The target is a minimum optical phonon frequency of 182.30 cm⁻¹ for CdCN2 (R-3m), with a tolerance of 0.50 cm⁻¹. We vary the shear strain between [11-20] and [1-100] and calculate each setting with PBEsol in VASP 6.6.1. The choice is limited to 0, +1.2, +2.4 and +3.6 %. Runs at other settings are not possible.

At +1.2 %, the first calculation gives 190.85 cm⁻¹. Since the result is too high and the direction is not yet known, a second run follows at +2.4 %, giving 186.83 cm⁻¹. Following a straight line through the last two runs leads to roughly +3.8 %. The closest available setting, +3.6 %, yields 182.17 cm⁻¹. With this result inside the tolerance, the search is complete. It took three runs in total.